To find the biaxial strain in its plane at which Bi2TeSe2 (single layer) attains a band gap of 1.684 eV, within 0.010 eV, we performed a series of HSE06@PBE calculations with GPAW. Structural relaxation had been carried out separately with LDA before the properties were computed. Since runs are possible only at -1.6, -0.8, 0, +0.8 and +1.6 %, the answer is restricted to these values.

At 0 %, the initial run gives 1.709 eV.
With the value above the target and only one run available, we probed the dependence with a calculation at +1.6 %, which gives 1.577 eV.
Because the values at 0 % and +1.6 % lie on either side of the target, the following run was placed at +0.8 %, in between, and gives 1.643 eV.
Between the neighbouring settings 0 % and +0.8 % the result passes the target of 1.684 eV, yet neither setting gives a value within the tolerance, so the search concluded without a match. The nearer result belongs to 0 % (1.709 eV), and interpolating linearly suggests the target would be met at about +0.30 %.